Screening crystals of space group R-3 for a target volume per atom

The task is to find, among 11 crystals of space group R-3, a crystal whose volume per atom is 20.28 Å³ to within 0.30 Å³. Each candidate is calculated separately using VASP 6.6.1 with PBEsol. The following table lists the known mean atomic mass for each candidate.

```
candidate  mean atomic mass (u)
InMo6Se8                   88.2
RbAsF6                     34.3
CaY2CrO6                   36.6
La2MnFeO6                  48.5
Ba2TaSbO6                  67.3
KAsF6                      28.5
NaAsF6                     26.5
ScCu3Se3                   67.5
Co3TeO6                    40.0
KAlC2O6                    18.6
Mo6PbS8                    69.3
```

To choose the next candidate, I relied on earlier results for crystals of space group R-3: in these, a higher mean atomic mass mostly comes with a larger volume per atom.

The first calculation, for ScCu3Se3, gives 17.83 Å³.

Since the result is too low, I moved to InMo6Se8, whose mean atomic mass is higher at 88.2 u. The result is 20.41 Å³.

With this result, I have found the crystal I was looking for, after two runs.